The task is to find the pressure at which CoW2B2 (Immm) has a volume per atom of 10.078 Å³. A deviation of 0.010 Å³ is allowed. Each run uses PBEsol in VASP. Only a fixed set of settings is available. These are 0, 2, 4 and 6 GPa.

At 0 GPa, the first run gives 10.098 Å³. So far the result is too high. Since pressure lowers the volume per atom, we move to 4 GPa. The result is 9.990 Å³. The runs at 0 GPa and 4 GPa bracket the target. We try 2 GPa, which lies between them. The result is 10.043 Å³. The search ends without a match. The results for 0 GPa and 2 GPa lie on either side of 10.078 Å³. Both miss the tolerance. We report 0 GPa, with 10.098 Å³, as the closest. Between the two results, a straight line reaches 10.078 Å³ at about 0.7 GPa.